The task is to find a crystal with a formation energy of -0.884 eV/atom, within 0.030 eV/atom, among 15 crystals of space group P-6m2 that contain sulfur. Calculations run one by one with r2SCAN+D3(BJ) in VASP.

Earlier calculations give the volume per atom for every candidate. These values are listed here.

```
candidate  volume per atom (Å³)
HfWS4                    19.811
TaWS4                    18.684
MoSn3S8                  21.315
TiMoS4                   18.430
W2SeS3                   18.578
ReMo3S8                  17.828
Ti2WS6                   19.129
GaHgSeS                  26.642
TaNb3S8                  19.524
GaInS2                   23.919
TaTeS                    22.847
NbSnS4                   20.940
WSnSe2S2                 21.426
WSnS4                    20.067
Nb3ReS8                  19.005
```

Earlier results for crystals of space group P-6m2 that contain sulfur show a trend. Those with a larger volume per atom mostly have a higher formation energy. This guides the choice of the next candidate. Starting candidate: TiMoS4, with -1.216 eV/atom. That is too low. Next comes a crystal with a larger volume per atom: NbSnS4, at 20.940 Å³. It gives -0.732 eV/atom. The two latest results on a straight line point to a volume per atom near 20.152 Å³. Of the remaining crystals, WSnS4 is closest, with 20.067 Å³. It gives -0.510 eV/atom. The result for WSnS4 moved away from the target, against the rule of thumb. The volume per atom is not all that counts. The search goes on. Since the value is too high, W2SeS3 is chosen next for its smaller volume per atom of 18.578 Å³. It yields -0.880 eV/atom. The target was -0.884 eV/atom. This crystal meets it. No further candidates are needed.